We set out to find which biaxial strain in the (0001) plane gives ZrTa6C7 (R-3m) a volume per atom of 10.932 Å³, within 0.020 Å³, by calculating with PBEsol in the unnamed code. The choice is limited, as the calculations can be carried out only at -1.5, -0.75, 0, +0.75 and +1.5 %.

At 0 %, the starting point, the result is 11.160 Å³.

At this point the value is too high. It is well established that stretching a crystal usually gives it more volume, so -1.5 % is the sensible next step. It gives 10.944 Å³.

That is within the tolerance, so the search stops here.